The target is an elastic constant C11 of 75.2 GPa, within 7.0 GPa, among 11 crystals that contain copper. Calculations with PBE in GPAW were done for one candidate at a time. Values of the volume per atom from earlier calculations are available for all the candidates and are listed in the table.

```
candidate      structure  volume per atom (Å³)
CuRu           CsCl type                  13.0
AlCu3              Fm-3m                  12.7
Cu2S        antifluorite                  14.6
CoCu               P-3m1                  11.5
CuRh2Sn          Heusler                  15.1
InCuTe2             P3m1                  31.1
Cu4Br3Cl           Pm-3m                  19.2
NiCu3         Cu3Au type                  11.7
CuSn              P4/mmm                  19.1
Ca2GaCuSe4         I-42m                  28.8
ZrCu2Ag          Heusler                  15.9
```

In earlier results for crystals that contain copper, the volume per atom and the elastic constant C11 mostly move in opposite directions, with a larger volume per atom going with a lower elastic constant C11, and this guided the choice.

For the first candidate, Ca2GaCuSe4, the elastic constant C11 is 45.7 GPa. As this is too low, a crystal with a smaller volume per atom was needed, and Cu4Br3Cl, at 19.2 Å³, gives 62.0 GPa. The result falls short of the target, so CuSn was chosen for its smaller volume per atom (19.1 Å³). It gives 77.0 GPa. This lies close enough to the target of 75.2 GPa, so the search ended with this crystal after three runs.